### Screening films that contain aluminium by band gap

Among 9 films that contain aluminium, the task is to find one with a band gap of 1.648 eV, within 0.100 eV. Candidates were run with r2SCAN in the unnamed code, one by one. Previous calculations already provide the mean nearest-neighbour distance for all candidates. They are collected in the table.

| candidate | crystal structure | film | mean nearest-neighbour distance (Å) |
|---|---|---|---|
| AlBN2(010) | Pmc2_1 | 15.1 Å | 1.66 |
| TaNbAl6(010) | C2/m | 3.8 Å | 2.64 |
| AlP(11-20) | wurtzite | 5.8 Å | 2.33 |
| ZnAlInO4(11-20) | R3m | 6.6 Å | 1.90 |
| TaAlO4(010) | Pbcn | 11.3 Å | 1.83 |
| AlGaTeO6(100) | P-42_1m | 6.9 Å | 1.86 |
| AlCu(11-20) | WC type | 11.0 Å | 2.49 |
| VAl3(100) | I4/mmm | 9.4 Å | 2.64 |
| Al4GaP5(100) | Imm2 | 3.9 Å | 2.28 |

For films that contain aluminium, previous calculations suggest a simple rule: where the mean nearest-neighbour distance is larger, the band gap is mostly smaller. The next candidate is picked accordingly.

Starting with ZnAlInO4(11-20), the calculated band gap is 2.369 eV. That is too high, so a crystal with a larger mean nearest-neighbour distance comes next: Al4GaP5(100), with a mean nearest-neighbour distance of 2.28 Å. It gives 2.609 eV. With Al4GaP5(100) the value went the wrong way, contrary to the rule of thumb. Clearly the mean nearest-neighbour distance does not decide everything, and the search goes on. Since the value is too high, the next candidate should have a larger mean nearest-neighbour distance. That is AlCu(11-20), at 2.49 Å, and it yields 0.000 eV. The last two results, joined by a straight line, suggest a mean nearest-neighbour distance of about 2.36 Å. The nearest candidate still available is AlP(11-20) at 2.33 Å. It gives 1.657 eV. That settles it. This crystal is the one looked for, after four runs in total.